The task is to find, among 8 crystals of space group P6_3/mmc, one with an effective electron mass of 0.272 mₑ ± 0.010 mₑ. Candidates are calculated one after another with PBEsol in FLEUR. The geometries come from a prior relaxation with r2SCAN, a method other than the one used for the properties.

The band gap of each candidate is known from earlier calculations and is listed in the table below.

```
candidate	band gap (eV)
K3Sb	0.40
LiScO2	3.75
Li3Sb	0.45
YInCd2O5	0.97
AlInO3	2.28
Zn2AlInO5	1.60
Na3Sb	0.41
BaPtS3	0.62
```

The choice of candidates is guided by a trend seen in earlier results for crystals of space group P6_3/mmc: where the band gap is larger, the effective electron mass is mostly larger as well.

We start with Zn2AlInO5. Its effective electron mass comes out as 0.248 mₑ. Since the value is too low, the next crystal should have a larger band gap. The choice is AlInO3, at 2.28 eV, and it yields 0.268 mₑ. The result matches the target of 0.272 mₑ within the tolerance, and this crystal is the one sought. The search ends after two runs.